To find the biaxial strain in the (10-10) plane that gives Si5SnC6 (P3m1) a density of 4.161 g/cm³ within 0.010 g/cm³, I ran GFN1-xTB calculations in tblite. The setup allows runs at -3.6, -2.4, -1.2 and 0 % and at no other settings.

The first run, at 0 %, gives 3.955 g/cm³. The value so far is too low. Since stretching a crystal usually lowers its density, the next run was -2.4 %, which gave 4.096 g/cm³. Drawing a straight line through the last two results puts the target near -3.5 %. I ran the nearest setting, -3.6 %, and got 4.166 g/cm³. The result is within the tolerance. The search is finished after three runs.